## Searching crystals that contain lead for a target effective electron mass

We search 8 crystals that contain lead for one with an effective electron mass of 0.220 mₑ within 0.020 mₑ, calculating the effective electron mass with SCAN in VASP 6.6.1 for one candidate at a time. All crystal structures are relaxed beforehand with PBE. Earlier calculations provide the band gap for every candidate, as the following table shows.

| candidate | structure | band gap (eV) |
|---|---|---|
| Cd5Pb3Te8 | Cm | 1.2 |
| Pb5Te4S | I4/mmm | 0.6 |
| CdPbTeS | R3m | 0.5 |
| HfAl2PbO6 | Imm2 | 3.5 |
| TiSnPb2O6 | P4/mmm | 2.2 |
| Zr2Pb3O7 | I4/mmm | 2.4 |
| Cs2Pb2Br3Cl3 | Amm2 | 2.3 |
| SrSn2PbO6 | I-42m | 1.8 |

In earlier results for crystals that contain lead, the effective electron mass is mostly larger where the band gap is larger. This guides which candidate we examine next.

The first candidate, HfAl2PbO6, gives 1.152 mₑ.

To bring the value down, we select Pb5Te4S, whose band gap of 0.6 eV is smaller, and obtain 0.207 mₑ.

With this result, the search finds the crystal that matches the target of 0.220 mₑ.